**Search for a band gap target among crystals that contain gallium**

Problem: which of 10 crystals that contain gallium has a band gap of 2.747 eV within 0.100 eV? The band gap is calculated one candidate at a time with GLLB-SC in GPAW. Crystal structures were relaxed beforehand with r2SCAN. Values of mean atomic mass, already known for all candidates, are as follows.

| candidate | structure | mean atomic mass (u) |
|---|---|---|
| Ga8Sb2As3P3 | Pm | 69.94 |
| AlGaB4N6 | Pm | 18.67 |
| GaAl3As4 | Cm | 56.29 |
| Ga2HgSe4 | I-4 | 93.70 |
| NaGaTe2 | I-42d | 86.98 |
| Ga3InN4 | I-42m | 47.50 |
| ScAl2GaO6 | P-3m1 | 26.46 |
| GaAlP2 | P-4m2 | 39.66 |
| Ga2HgS4 | Ama2 | 66.90 |
| YGaIn2N4 | Pm | 55.54 |

In earlier results for crystals that contain gallium, the band gap mostly falls as the mean atomic mass rises: a higher mean atomic mass goes with a smaller band gap. The candidates are chosen accordingly.

Run 1: Ga2HgSe4, 1.843 eV. The result falls short of the target. The next candidate has a lower mean atomic mass: NaGaTe2 (86.98 u), giving 2.789 eV. With this result the crystal matches the target of 2.747 eV within the tolerance, and the search stops.